Thickness of a film with (11-20) faces as a route to a target mean nearest-neighbour distance in CdTe (wurtzite)

Calculations with PET-OMAD-S in UPET are used to find at which thickness of a film with (11-20) faces the mean nearest-neighbour distance of CdTe (wurtzite) comes to 2.7626 Å, within 0.0006 Å. Runs could be performed at 4.7, 7, 9.4 and 11.7 Å and at no other settings.

At 4.7 Å, the first run yields 2.7466 Å. With the first run placed at the extreme end of the range and its result too low, the search could only move in one direction. 9.4 Å was therefore tried next, giving 2.7637 Å. The runs at 4.7 Å and 9.4 Å lie on either side of the target. At 7 Å, between them, the value is 2.7623 Å. Since this is within the tolerance of the target value, the search was complete after three runs.

In the table that follows, the runs discussed above are given in chronological order.

\begin{tabular}{lr}
\hline
thickness (Å) & mean nearest-neighbour distance (Å) \\
\hline
4.7 & 2.7466 \\
9.4 & 2.7637 \\
7 & 2.7623 \\
\hline
\end{tabular}